Looking through crystals of the NiAs type for a crystal with a given Fermi velocity

The task is to find, among 14 crystals of the NiAs type, a crystal with a Fermi velocity of 4.41 ×10⁵ m/s, within 0.30 ×10⁵ m/s. Each candidate is calculated in turn with PBE in FLEUR. Structural relaxation was done in a separate step with PBEsol, ahead of these calculations.

For every candidate, the mean atomic mass is already known and listed here.

| candidate | mean atomic mass (u) |
|---|---|
| PtSi | 112 |
| ZnAu | 131 |
| CoPd | 83 |
| PtSn | 157 |
| NiTe | 93 |
| TaAs | 128 |
| CrN | 33 |
| MnS | 43 |
| AlRh | 65 |
| HgS | 116 |
| PdTe | 117 |
| PtBi | 202 |
| CuS | 48 |
| CuAu | 130 |

Among crystals of the NiAs type, a higher mean atomic mass has mostly gone with a higher Fermi velocity in earlier results, which helps us decide what to try.

The first candidate is CrN, with a Fermi velocity of 3.63 ×10⁵ m/s. That is too low, so the next candidate should have a higher mean atomic mass: MnS, with 43 u. It gives 2.77 ×10⁵ m/s. With MnS, the result went the wrong way, so the mean atomic mass clearly is not the whole story. We keep searching. We need to go up, so we try a higher mean atomic mass: AlRh at 65 u, which gives 5.10 ×10⁵ m/s. A linear estimate from the last two results points to a mean atomic mass near 58 u. Among those left, CuS is closest with 48 u, and its result is 4.63 ×10⁵ m/s. This crystal is the one we were looking for, and the search stops here.